The question is which of 9 crystals of space group R-3m has a bulk modulus of 14 GPa, within 1 GPa. It is answered by calculating the bulk modulus of the candidates one by one, with rev-vdW-DF2 in VASP.

From earlier calculations, the volume per atom is already available for every candidate. These values are shown below.

| candidate | volume per atom (Å³) |
|---|---|
| SnPbBr4 | 34.72 |
| La2GeI2 | 37.09 |
| AlSiSe | 23.58 |
| SnS2 | 23.03 |
| SnPbI4 | 41.65 |
| As2Te2Se | 26.56 |
| NiBr2 | 23.26 |
| AlSiTe | 27.23 |
| La2GeBr2 | 33.20 |

Earlier results for crystals of space group R-3m show that those with a larger volume per atom mostly have a lower bulk modulus. This is used to guide the choice of the next candidate.

First, SnPbBr4 is calculated, and a value of 16 GPa is found. The value is too high. The next candidate is therefore La2GeI2, whose volume per atom of 37.09 Å³ is larger, and 24 GPa is found for it. For La2GeI2, the result moved away from the target rather than towards it. It can be seen that volume per atom is not the only thing that matters. The search is therefore carried on. A larger volume per atom should bring the value down, so SnPbI4 is chosen, with 41.65 Å³. Its result is 14 GPa. Since the result is close enough to the target, 14 GPa, this crystal is taken as the answer.